The task is to find the pressure at which KLaO2 (P6_3/mmc) has a volume per atom of 21.278 Å³, to within 0.020 Å³. The volume per atom is calculated with PBEsol in VASP. Calculations can only be carried out at the following settings: 0, 0.5, 1 and 1.5 GPa.

Starting at 0 GPa, we obtain 21.717 Å³. The value so far is too high. Since pressure lowers the volume per atom, the next setting to try is 0.5 GPa, which gives 21.564 Å³. From a straight line through the two latest points, the target should be near 1.43 GPa. At 1.5 GPa, the nearest possible setting, we get 21.271 Å³. That result is close enough to 21.278 Å³, and the search stops after three runs.